**Matching a target Debye temperature among crystals of three elements**

Calculations with PET-OMat-S in UPET 0.3.1 were made for one candidate after another, to find among 11 crystals of three elements one with a Debye temperature of 471.75 K within 10.00 K.

The candidates and their known values of mean atomic mass were as follows.

```
candidate,structure,mean atomic mass (u)
MgZnTe2,P-4m2,86.2
LaY3Al8,C2/m,51.8
Pt4Bi5P3,R3,159.8
Zr5HfO6,P-6,60.9
TiAlO3,R3c,24.6
SrZrAl8,C2/m,39.5
Zr2HfN3,Cmmm,67.2
TiNbSi2,Pmmm,49.2
Ta3Si5Ge,Cm,84.0
FeNiPd2,P2/m,81.8
LiTaO3,R3c,47.2
```

For crystals of three elements, earlier results showed that the Debye temperature was mostly lower where the mean atomic mass was higher. The search made use of this.

The first candidate was TiAlO3, with a Debye temperature of 714.08 K. The value lay above the target. Ta3Si5Ge, with a higher mean atomic mass of 84.0 u, was calculated next and gave 465.02 K. With this result, the crystal that had been sought was found after two runs.